### Finding a crystal with a wanted formation energy among crystals of space group P3m1 that contain iodine

Among 9 crystals of space group P3m1 that contain iodine, which reaches a formation energy of -0.26 eV/atom to within 0.01 eV/atom? Calculations with the unnamed plane-wave code at the rVV10 level, one crystal at a time, decide it. Below are the volumes per atom of the candidates, as found in earlier calculations.

\begin{tabular}{lr}
\hline
candidate & volume per atom (Å³) \\
\hline
Ga2BiI & 36.8 \\
Ga2IN & 22.5 \\
AsTeI & 32.9 \\
SbTeI & 37.3 \\
Ga2AsI & 32.6 \\
Mn2PI & 24.3 \\
Ge3I5Br & 35.5 \\
Ga2SbI & 35.6 \\
Ga2PI & 30.8 \\
\hline
\end{tabular}

Earlier results show that, for crystals of space group P3m1 that contain iodine, the formation energy is mostly lower when the volume per atom is larger. This guides which candidate comes next.

The first candidate is SbTeI, with a formation energy of -0.42 eV/atom. Below the target, hence AsTeI next, whose volume per atom of 32.9 Å³ is smaller. Result: -0.31 eV/atom. The last two results, joined by a straight line, suggest a volume per atom of roughly 30.9 Å³. The remaining candidate nearest to it, Ga2PI at 30.8 Å³, yields -0.27 eV/atom. This lies close enough to the target of -0.26 eV/atom, which makes this crystal the answer.